Screening crystals of space group P6_3/mmc that contain oxygen by Grüneisen parameter

In this exercise, the Grüneisen parameter of 10 crystals of space group P6_3/mmc that contain oxygen is calculated one at a time with PBEsol in Quantum ESPRESSO until one comes within 0.040 of 1.020. For each candidate, the shear modulus was obtained in earlier calculations. The values are collected here.

| candidate | shear modulus (GPa) |
|---|---|
| AlCuO2 | 83.1 |
| ScAuO2 | 43.6 |
| BaO | 15.3 |
| CuScO2 | 46.8 |
| KNbO2 | 97.7 |
| LiNbO2 | 108.8 |
| ScAgO2 | 39.9 |
| NaNbO2 | 93.2 |
| InCuO2 | 37.4 |
| LiO | 53.1 |

The choice is guided by earlier results for crystals of space group P6_3/mmc that contain oxygen, where a larger Grüneisen parameter is mostly found together with a higher shear modulus.

As a first candidate, InCuO2 gives 0.588.

Too low. A higher shear modulus is needed, so AlCuO2 (83.1 GPa) is next, giving 1.141.

The result is too high, so the search moves to a lower shear modulus. For LiO, with 53.1 GPa, the value is 1.496.

The result for LiO moved away from the target, against the rule of thumb, so shear modulus is not all that counts. The search goes on. With the value above the target, ScAgO2 is chosen for its lower shear modulus of 39.9 GPa. It yields 1.034.

Here the search ends, since this is the crystal we wanted.